**Finding the biaxial strain in the (0001) plane that gives YAlSe3 (R32) a chosen density**

For YAlSe3 (R32), the density should reach 4.89 g/cm³, within 0.01 g/cm³. The biaxial strain in the (0001) plane needed is found with PBEsol in VASP. Calculations are available only at -3, -2, -1 and 0 %.

The first result, at -3 %, is 4.99 g/cm³. The value so far is too high. Since stretching a crystal usually lowers its density, the next setting is -1 %, which gives 4.89 g/cm³. The result is within the tolerance, and no further run is needed.